## Search over biaxial strain in the (0001) plane for a target mean nearest-neighbour distance of GaInSbP (P3m1)

A search was made for the biaxial strain in the (0001) plane that brought the mean nearest-neighbour distance of GaInSbP (P3m1) to 2.521 Å, within 0.002 Å, using calculations with PBE+D3(BJ) in GPAW. Only the settings -2.4, -1.2, 0, +1.2 and +2.4 % were accessible to the calculations.

Starting at +1.2 %, the calculation gave a value of 2.508 Å. The current value was too low, and because stretching a crystal usually moves its atoms apart, the search turned to the side this implied. At +2.4 % the result was 2.521 Å. This met the target of 2.521 Å within the tolerance, and no further runs were made.